At which pressure does the volume per atom of CsAu (CsCl type) come to 36.426 Å³, within 0.300 Å³? This is determined below with PBEsol in VASP. The settings considered here are restricted to 0, 1.5, 3 and 4.5 GPa.

The first run, at 1.5 GPa, yields 33.413 Å³.

It is known that pressure lowers the volume per atom. With the current value too low, the calculation was therefore repeated at 0 GPa, which yielded 36.220 Å³.

With this value, the target of 36.426 Å³ is met within the tolerance, so the search was ended after two runs.